Using PBE0 in PySCF, we looked for the pressure at which the minimum direct gap of BAs (zinc blende) comes to 4.944 eV, allowing a deviation of 0.007 eV. Each structure was first relaxed with PBEsol, and these calculations started from the result. The available runs are restricted to 0, 4, 8, 12 and 16 GPa, and intermediate settings were not computed.

The first run, at 0 GPa, gives 4.864 eV. With the first run at an extreme setting giving too low a value, there was only one way to go, and 8 GPa was run next, giving 4.942 eV. The target, 4.944 eV, is thus reached within the tolerance after two runs, and the search ends.